The goal is an in-plane stress of −0.769 GPa for BeTe (zinc blende), within 0.200 GPa, by adjusting the biaxial strain in the (001) plane. The runs below were done with PBEsol in VASP 6.6.1. Only the following settings can be run: -1.6, -0.8, +0.8 and +1.6 %.

The first calculation is at −1.6 % and yields −1.833 GPa. So far the result is too low, and because more stretching needs more tensile stress, the search moves to +0.8 %. That run gives 0.834 GPa. From a straight line through the two most recent results, the target should be at about −0.64 %. The run at −0.8 %, as close as possible to that, gives −0.889 GPa. That is within tolerance of the target, so the search stops here.

For reference, the table below lists every run from above in the order they were run.

```
strain (%),in-plane stress (GPa)
-1.6,-1.833
0.8,0.834
-0.8,-0.889
```